## Finding the share of Zn replaced by Pt at which ZnNi (P4/mmm) reaches a target density

I search for the share of Zn replaced by Pt that brings the density of ZnNi (P4/mmm) to 14.66 g/cm³ ± 0.50 g/cm³, calculating with PBE in VASP 6.6.1. The settings I can compute are limited to 0, 33.3, 66.7 and 100 %.

At 66.7 %, the result is 13.45 g/cm³. This is too low. A single run does not tell me the direction, so I add a run at 33.3 % and get 11.03 g/cm³. The last step went the wrong way, so I try 100 %, on the other side. It gives 15.73 g/cm³. Outcome: no suitable setting. 66.7 % and 100 % are neighbouring settings whose results enclose 14.66 g/cm³, but each misses the tolerance. Best of the two is 100 % (15.73 g/cm³). By linear interpolation the target would be met at about 84 %.